The search covers 11 crystals that contain oxygen, looking for a minimum direct gap of 0.704 eV with a tolerance of 0.100 eV. Each candidate is calculated separately with PBEsol in the unnamed code. For each candidate, the formation energy is known from earlier calculations and appears in the following table.

```
candidate,formation energy (eV/atom)
YGaO3 (R32),-2.65
Mg2Pd3O8 (P6_3mc),-1.17
Zr3SiO8 (Pmmm),-2.96
SiGeSnPbO8 (Imm2),-1.66
SrTiO3 (cubic perovskite),-3.26
KLiTaNbO6 (R3),-2.63
ZnO (P4_2/mnm),-1.44
WO3 (ReO3 type),-2.18
GeSnO4 (F-43m),-1.37
SrO (rock salt),-2.81
AlInO3 (R32),-2.28
```

Within crystals that contain oxygen, those with a higher formation energy have mostly shown a smaller minimum direct gap in earlier results, and the selection follows this rule. The search opens with WO3, at 1.619 eV. This is too high, so a crystal with a higher formation energy is next: ZnO, with -1.44 eV/atom. It gives 0.703 eV. With this result the crystal sought is found, and no further candidates are examined.